Which of 13 crystals of four elements reaches a minimum direct gap of 2.69 eV? A deviation of up to 0.10 eV is accepted. The candidates are calculated one after the other, using rSCAN in VASP 6.6.1. The geometries come from a prior relaxation with PBE.

The mean atomic mass is available for all candidates. The table shows it.

| candidate | mean atomic mass (u) |
|---|---|
| RbKMn2F6 (Fm-3m) | 34.84 |
| YAl2InO6 (R32) | 35.37 |
| SrSc2ZrO6 (R32) | 36.48 |
| Al2In3BP6 (Cm) | 49.59 |
| Y2ZrS2N2 (P-6m2) | 51.60 |
| MgGe2PbN4 (Cm) | 54.10 |
| AlGa2InSb4 (Pm) | 96.04 |
| Al3GaB2N6 (P3m1) | 21.36 |
| BaPbSeS (R3m) | 113.89 |
| HfSi2SnO8 (I-4m2) | 40.11 |
| ScInSi2O7 (C2) | 29.81 |
| AlIn3Cd2O8 (R-3m) | 51.73 |
| Al2Ga3InN6 (P3m1) | 38.50 |

Earlier results cover crystals of four elements. Within this group, the minimum direct gap is mostly smaller when the mean atomic mass is higher. This trend guides the next choice.

1. Run 1: AlGa2InSb4. Result: 0.28 eV.
2. The result falls short. The search moves to a lower mean atomic mass. The candidate is Al2In3BP6, at 49.59 u. The result is 0.83 eV.
3. The last result is too low. A crystal with a lower mean atomic mass is next. This is Al3GaB2N6, with a mean atomic mass of 21.36 u. It gives 4.04 eV.
4. The target should lie near a mean atomic mass of 33.23 u, by a straight line through the last two results. RbKMn2F6 has 34.84 u, the nearest value left. The calculation gives 3.72 eV.
5. The last result is too high. A crystal with a higher mean atomic mass is next. This is HfSi2SnO8, with a mean atomic mass of 40.11 u. It gives 3.17 eV.

Outcome: no crystal found. Range expected for the mean atomic mass: 40.11 u to 49.59 u. This range follows from the results so far and the search rule. No untried candidate lies within it. Closest result: 3.17 eV, obtained for HfSi2SnO8. Runs made in total: five runs.